### Finding the strain along [0001] under uniaxial stress at which SiSnC2 (P6_3mc) reaches a chosen minimum direct gap

Using VASP 6.6.1 with G0W0@PBE, several runs were made to find the strain along [0001] under uniaxial stress at which SiSnC2 (P6_3mc) has a minimum direct gap of 2.89 eV, allowing a difference of 0.01 eV. The crystal structures used here had been relaxed beforehand with a different method, PBE. No settings other than -1.5, -1, -0.5 and 0 % can be used in the calculations.

The value at -1 %, the first setting tried, is 2.97 eV. So far the value is too high, and one run cannot tell which way to go. The second run, at 0 %, gives 2.84 eV. A straight line through the last two runs reaches the target at about -0.38 %. The nearest setting available is -0.5 %, which gives 2.91 eV. In the end, no setting meets the tolerance. The target of 2.89 eV is bracketed by the neighbouring settings -0.5 % and 0 %, of which -0.5 % is closer, giving 2.91 eV. If the result changes linearly between them, the target would be reached at about -0.36 %.